# Screening crystals that contain silicon for a set value of band gap

Which of 13 crystals that contain silicon has a band gap of 1.395 eV, within 0.200 eV? The band gap is calculated with r2SCAN in GPAW, one candidate at a time. Prior to the calculations, each structure was relaxed using PBE. For all candidates, the mean atomic mass is known in advance. The values are as follows.

| candidate | mean atomic mass (u) |
|---|---|
| Si3GeO8 (Cmmm) | 24 |
| LiSiBO4 (I-4) | 16 |
| Pd2Pt4Si3 (Amm2) | 120 |
| W3SiGe5 (Fmm2) | 105 |
| Si4SnC5 (P3m1) | 29 |
| SiGe7 (P-43m) | 67 |
| SiGe (P-3m1) | 50 |
| Pt2Si (P6_3/mmc) | 139 |
| SiGe (Pmma) | 50 |
| TiIrSi2 (Pmc2_1) | 74 |
| SnSiO4 (Cmmm) | 35 |
| V6SiSn (Pm-3) | 57 |
| Si5Ge2C3 (Cm) | 32 |

The choice is guided by earlier results for crystals that contain silicon. In these, a higher mean atomic mass mostly accompanies a smaller band gap.

The first candidate is W3SiGe5. Its band gap comes out as 0.000 eV. The value lies below the target. Next comes TiIrSi2, which has a lower mean atomic mass, namely 74 u, and gives 0.000 eV. A value below the target calls for a lower mean atomic mass. The choice is SiGe (P-3m1), whose mean atomic mass is 50 u, and its result is 0.317 eV. The result falls short of the target. The next candidate should have a lower mean atomic mass, and Si5Ge2C3, at 32 u, is chosen. It yields 0.000 eV. The value for Si5Ge2C3 went against the rule of thumb, away from the target. This shows that the mean atomic mass does not account for everything. The search carries on. To raise the value, a candidate with a lower mean atomic mass is taken: LiSiBO4, at 16 u. The result is 7.196 eV. A straight line through the last two results puts the target at a mean atomic mass of about 29 u. Of the remaining candidates, Si4SnC5 is nearest, with 29 u. It gives 1.277 eV. This crystal fulfils the condition. The search ends after six runs.